To find which of 10 crystals of three elements has a density of 9.27 g/cm³ within 0.20 g/cm³, I calculated the density for one candidate at a time with r2SCAN+D3(BJ)-ATM in the unnamed plane-wave code. For each candidate the mean atomic mass is already available:

| candidate | structure | mean atomic mass (u) |
|---|---|---|
| WMoSe4 | P-6m2 | 99.3 |
| InClO | Fddd | 55.4 |
| GaInS2 | R3m | 62.2 |
| LaNbO4 | I4_1/a | 49.3 |
| Sn4Se5S3 | Cm | 80.5 |
| Au2BrF | I4_1md | 123.2 |
| Zr3Se4S2 | C2/m | 72.6 |
| GaAlP2 | P3m1 | 39.7 |
| CuPd3Sn4 | P-3m1 | 107.2 |
| Ga7AsP6 | Cm | 53.5 |

What helps in picking candidates is that, for crystals of three elements, earlier results mostly pair a higher mean atomic mass with a higher density.

For Sn4Se5S3, the first one tried, the density is 5.27 g/cm³.

That is too low, so the next candidate should have a higher mean atomic mass: Au2BrF, with 123.2 u. It gives 9.22 g/cm³.

So this crystal is the one, found after two runs.